**A target minimum direct gap among crystals that contain tin**

Among 14 crystals that contain tin, one with a minimum direct gap within 0.10 eV of 4.76 eV is sought. Calculations with PBE0 in the unnamed plane-wave code are run for one candidate at a time. For the crystal structures, a prior relaxation with PBE was used.

Already available for all candidates is the mean atomic mass, given in this table.

| candidate | structure | mean atomic mass (u) |
|---|---|---|
| Sn3N4 | P31c | 58.9 |
| Ba2TiSnO6 | Pmm2 | 53.7 |
| HfSn3O8 | Pm | 55.2 |
| TiSnPb2O6 | P4/mmm | 67.7 |
| MgSi2SnO7 | C2 | 28.3 |
| Mg2SiSnO6 | R3 | 29.1 |
| Sr2TiSnO6 | I4/m | 43.8 |
| TaAlSn2O6 | P4/mmm | 54.1 |
| Ba2TiSnO6 | P4mm | 53.7 |
| Ba3ZrSn2O9 | P-3m1 | 59.0 |
| SnC | P6_3mc | 65.4 |
| ZrSn2Pb3O9 | P-3m1 | 72.9 |
| Sr3ZrSn2O9 | P-3m1 | 49.0 |
| KLaSn2O6 | P4/mmm | 51.1 |

Guided by earlier results for crystals that contain tin, the search assumes that a higher mean atomic mass mostly means a smaller minimum direct gap. The search begins with Sr3ZrSn2O9, which gives 5.50 eV. Too high. The search turns to HfSn3O8, whose mean atomic mass of 55.2 u is higher, and finds 4.71 eV. This is the crystal that was looked for, so the search ends here.